## Search among crystals of three elements for a given minimum direct gap

Among 12 crystals of three elements, we look for one with a minimum direct gap of 2.6 eV, to within 0.1 eV. Candidates are calculated one after another with optB88-vdW in VASP 6.6.1. The geometries come from an earlier relaxation with r2SCAN+D3(BJ). Known in advance for every candidate: the mean atomic mass.

```
candidate  structure  mean atomic mass (u)
WMo3S8          Imm2                 60.68
H3C4S         P2_1/c                 10.39
H2Se6C7          P-1                 37.33
H3C4O         P2_1/c                  8.38
Ga3InTe4        P3m1                104.30
W4Te3Se5          Pm                126.08
H3C3S         P2_1/c                 10.16
W2Se3S            Cm                106.11
H2C3S2        P2_1/c                 14.60
Ga3InSe4        P3m1                 79.98
W2Se3S          C2/m                106.11
H3SeC4        P2_1/c                 16.25
```

In earlier results for crystals of three elements, the mean atomic mass and the minimum direct gap mostly move in opposite directions: a higher mean atomic mass, a smaller minimum direct gap. This trend guides the search among the candidates.

1. W4Te3Se5 is calculated first and gives 1.0 eV.
2. Too low. Next is a crystal with a lower mean atomic mass, namely H3SeC4 (16.25 u), which gives 2.4 eV.
3. The last result is too low, so the next candidate has a lower mean atomic mass: H3C4O, with 8.38 u. It gives 2.8 eV.
4. Fitting a straight line to the last two results gives a mean atomic mass of roughly 12.31 u. Of those left, H3C4S (10.39 u) is nearest, and its value is 2.6 eV.

This crystal meets the target 2.6 eV within the tolerance, so it is the one sought. The search ends after four runs.